Question for this entry: which of the 13 crystals of space group Cm reaches a band gap of 4.1 eV (within 0.1 eV)? Each candidate gets its own SCAN calculation in VASP. The structures are not relaxed at this level. I took them from a PBE relaxation done beforehand.

Known beforehand for all candidates: the mean atomic mass, as follows.

```
candidate    mean atomic mass (u)
TaNbAl2O8                      38
Zn2Cd3TeSe4                    91
BaSrTi2O6                      42
Si2Ge                          43
Mn2BiSbO6                      54
Al2In4Sb3N3                    77
Zr4SN4O                        47
Al3BSb4                        72
Li2TaNbO6                      38
AlGaIn2O6                      42
Y2Sc3GaN6                      39
AlIn5AsPN4                     64
Fe2BiSbO6                      54
```

Previous results for crystals of space group Cm link a higher mean atomic mass with a smaller band gap in most cases, and I choose the next candidate with that in mind. Candidate 1 is Zn2Cd3TeSe4. Result: 0.9 eV. Below target. Next candidate: Mn2BiSbO6, mean atomic mass 54 u, which is lower. It gives 0.0 eV. I expected Mn2BiSbO6 to come closer, but it moved away. The mean atomic mass does not tell the whole story. To bring the value up I chose TaNbAl2O8, whose mean atomic mass of 38 u is lower. Its result is 4.1 eV. Close enough to 4.1 eV. This is the one.